Goal: among 10 crystals that contain phosphorus, find one with a mean nearest-neighbour distance of 2.3290 Å, within 0.0400 Å. Mean nearest-neighbour distance is calculated one candidate at a time with PET-OMAD-S in UPET 0.3.1. Known mean atomic mass for each candidate:

| candidate | structure | mean atomic mass (u) |
|---|---|---|
| CaMg2PN | P4/mmm | 26.7 |
| BaNaP | P-62m | 63.8 |
| K4PI | R-3m | 52.4 |
| Ga2In4Sb3P3 | P3m1 | 88.1 |
| Al2SbP | R3m | 51.7 |
| Ga6AsPN4 | P3m1 | 48.4 |
| Cs2AuPBr6 | P4/mmm | 97.3 |
| Mg4PI5 | P-62m | 76.3 |
| Zn2PBr | P3m1 | 60.4 |
| Cu3PS4 | P2_1 | 43.7 |

For crystals that contain phosphorus, a higher mean atomic mass has mostly gone with a larger mean nearest-neighbour distance in earlier results. That trend steers the selection. The first crystal calculated is Mg4PI5, with a mean nearest-neighbour distance of 2.6726 Å. This is too high, so a crystal with a lower mean atomic mass comes next: Zn2PBr, whose mean atomic mass is 60.4 u. It gives 2.3536 Å. Zn2PBr meets the target with 2.3536 Å, after two runs.